Pressure and the mean nearest-neighbour distance of SiGeN2F2 (Cmmm): locating a target value

The task is to find the pressure at which SiGeN2F2 (Cmmm) has a mean nearest-neighbour distance of 1.868 Å. A deviation of 0.001 Å is allowed. Each run is a calculation with PBE+D3(BJ), done in GPAW 26.7.0. Calculations are available only at 0, 1.5, 3, 4.5 and 6 GPa.

The first run is at 0 GPa. It gives 1.877 Å. The value so far is too high. We know that pressure usually brings the atoms closer together. So the next setting is 1.5 GPa, on the side this points to. It gives 1.874 Å. By a linear estimate, the target is reached at about 4.5 GPa. We take 4.5 GPa, the nearest setting. The run gives 1.869 Å. The target of 1.868 Å is reached within the tolerance. The search ends after three runs.